The question is which pressure brings the minimum direct gap of LuNbSiGeO8 (I-4m2) to 4.760 eV, within 0.007 eV. Runs with HSE06+D3(BJ)-ATM in the unnamed code are used to find it. Each crystal structure had first been relaxed using PBE. Runs could be carried out at 0, 2, 4 and 8 GPa and at no other setting.

The first run, at 0 GPa, gives 4.617 eV. The first run was made at an extreme setting. Its result was too low. This left only the settings on one side as candidates. The next choice was 2 GPa, which gave 4.629 eV. The result moved toward the target without reaching it. A run further along, at 8 GPa, gives 4.763 eV. The result meets the target of 4.760 eV within the tolerance. No further run is needed, and the search ends after three runs. An interpolation between the runs places the exact value of 4.760 eV at about 7.87 GPa.